Search among crystals that contain antimony for a target density

Which of 11 crystals that contain antimony has a density of 10.90 g/cm³, within 0.20 g/cm³? I calculated the density with LDA in SIESTA, one candidate at a time.

For all candidates, the mean atomic mass was known beforehand. It is listed here.

```
candidate,structure,mean atomic mass (u)
TaV2SbO10,Pm,40.3
Al3Ga3Sb2As3P,Cm,65.8
PtSb2,Pa-3,146.2
Ge2BiSbTe5,P3m1,123.8
Al2Ga2Sb3P,Pm,73.7
Al3Ga3Sb5N,Pmm2,76.1
SrCdSbF,P4/nmm,85.2
NbBi2SbBr2,P-6m2,132.1
AuSb4,C2/c,136.8
Sb2TeSeS,R3m,96.4
SiPbSbAs,R3m,108.0
```

Among crystals that contain antimony, earlier results show that those with a higher mean atomic mass mostly have a higher density. I used this to guide the choice.

1. I started with Sb2TeSeS, which gives 6.05 g/cm³.
2. Since the result is too low, the next candidate has a higher mean atomic mass. I chose PtSb2 (146.2 u), which gives 10.84 g/cm³.

This crystal meets the target of 10.90 g/cm³, and I ended the search here.